Which biaxial strain in the (001) plane brings the mean nearest-neighbour distance of Ba2NbFeO6 (P4/mmm) to a set value

For Ba2NbFeO6 (P4/mmm), the mean nearest-neighbour distance is to be brought to 2.153 Å, within 0.002 Å, by choosing the biaxial strain in the (001) plane. Calculations with PBEsol in VASP at different settings settle the question. Here the available settings are -2, -1, 0, +1 and +2 %, and results exist for no others.

The search opens with a run at 0 %, which gives 2.138 Å. As the value we have is too low, we use the fact that stretching a crystal usually moves its atoms apart to decide where to go next. This points to +1 %, for which the calculation gives 2.146 Å. Taking the last two runs as points on a straight line puts the target at roughly +1.9 %. Running at +2 %, as near to that as the settings allow, gives 2.154 Å. This is within the tolerance, so the search ends here after three runs.